## How the pressure controls the volume per atom of Rh (hcp)

In this exercise we ask at which pressure the volume per atom of Rh (hcp) reaches 13.836 Å³, within 0.010 Å³. We answer the question with r2SCAN calculations in GPAW. You are limited to the settings 0, 1.5, 3, 4.5 and 6 GPa, and no runs can be made at values in between.

As a starting point we take 0 GPa, and the result is 13.982 Å³. Our current result is too high, and we know that pressure lowers the volume per atom. This tells us which side of the range to search, and the next run, with 3 GPa, gives 13.833 Å³. This meets the target of 13.836 Å³ within the tolerance, and the search is complete. Interpolated between the runs, the setting for exactly 13.836 Å³ comes out at around 2.94 GPa.